## Searching crystals of space group C2/m that contain sulfur for a target Debye temperature

Using MACE-MPA-0 in MACE, we look through 13 crystals of space group C2/m that contain sulfur one by one for a Debye temperature of 372 K, within 10 K.

Earlier calculations give the following mean nearest-neighbour distances for the candidates.

```
candidate  mean nearest-neighbour distance (Å)
V2NiS4                                  2.3242
Pb6SeS5                                 3.0031
Cd4TeSeS2                               2.7646
Zn6Se5S                                 2.6150
Cs8TeSeS2                               3.6056
Ca6Ge2SO                                2.5680
MgFeS2O8                                1.5759
Pb2SeS                                  3.0376
K2TlBi3S6                               2.9557
Ta2S5                                   2.3163
Pb5Se3S2                                3.0375
Zr2HfMoS8                               2.5049
MgS2                                    2.2612
```

Earlier results for crystals of space group C2/m that contain sulfur show that those with a larger mean nearest-neighbour distance mostly have a lower Debye temperature, which guides the choice.

1. A first calculation, for Pb5Se3S2, yields a Debye temperature of 185 K.
2. The value falls short of the target, which points to a smaller mean nearest-neighbour distance. The next candidate is Ta2S5, with 2.3163 Å, giving 199 K.
3. Too low, then, so we look for a smaller mean nearest-neighbour distance and pick MgFeS2O8 (1.5759 Å). The result is 498 K.
4. The result is too high. Choosing a larger mean nearest-neighbour distance, we take MgS2, whose mean nearest-neighbour distance is 2.2612 Å, and get 366 K.

The result meets the target of 372 K, so this is the crystal we wanted.